The task is to find which of 12 crystals that contain calcium has a formation energy of -2.1647 eV/atom, within 0.1000 eV/atom. For this, the formation energy of one candidate after another is calculated with r2SCAN, using VASP 6.6.1. Before the search is started, the known values of mean nearest-neighbour distance for the candidates are listed, taken from earlier calculations.

| candidate | structure | mean nearest-neighbour distance (Å) |
|---|---|---|
| Ca3Ag8 | Im-3m | 2.88 |
| SrCa2As2 | P-3m1 | 2.99 |
| Ca2ScTaO6 | Fm-3m | 2.15 |
| CaYPS | P4/mmm | 2.84 |
| Ca3Ag | Cu3Au type | 3.57 |
| SrCaZr2O6 | Imm2 | 2.16 |
| CaHgGeSb2 | P-6m2 | 2.82 |
| Ca3SiSe | P3m1 | 2.97 |
| CaAlAsO | P6_3mc | 2.08 |
| CaSnBi2 | P4/mmm | 3.42 |
| Ca4CCl4 | I4/mmm | 2.73 |
| CaMg2N2 | P-3m1 | 2.21 |

For crystals that contain calcium, the mean nearest-neighbour distance and the formation energy have mostly risen together in earlier results: a larger mean nearest-neighbour distance went with a higher formation energy. The next candidate is chosen on this basis.

1. The first candidate is CaHgGeSb2, for which a formation energy of -0.2141 eV/atom is obtained.
2. A smaller mean nearest-neighbour distance should bring the value down, so CaAlAsO is chosen, with 2.08 Å. Its result is -2.0947 eV/atom.

So the answer is CaAlAsO: its result of -2.0947 eV/atom meets the target.